Goal: among 10 crystals that contain tin, one with a Young's modulus of 64 GPa, within 6 GPa. I run MACE-MPA-0 in MACE 0.3.16 on the candidates one after the other. The mean nearest-neighbour distance for every candidate is known from previous runs. Here they are:

```
candidate,mean nearest-neighbour distance (Å)
Si3Sn3Pb4 (Cm),2.638
ZrTi3Pd4Sn4 (P-43m),2.691
Ni3Cu3Sn2 (P-6m2),2.602
Li4ZnAg2Sn (R3m),2.753
TlSn2SbO6 (Amm2),2.131
ScNbSn2O6 (Amm2),2.009
ZrHf2SnO8 (C2/m),2.198
Sn3Pb4Te7 (C2/m),3.226
CdSnAs2 (R-3m),2.849
Mg4SiSnO8 (F-43m),1.891
```

For crystals that contain tin, earlier results suggest that when the mean nearest-neighbour distance is larger, the Young's modulus is mostly lower. That guides my next pick.

I started with ZrTi3Pd4Sn4 and got 104 GPa. Too high. I moved to CdSnAs2, whose mean nearest-neighbour distance is larger (2.849 Å), and got 64 GPa. Close enough to 64 GPa. This is the one.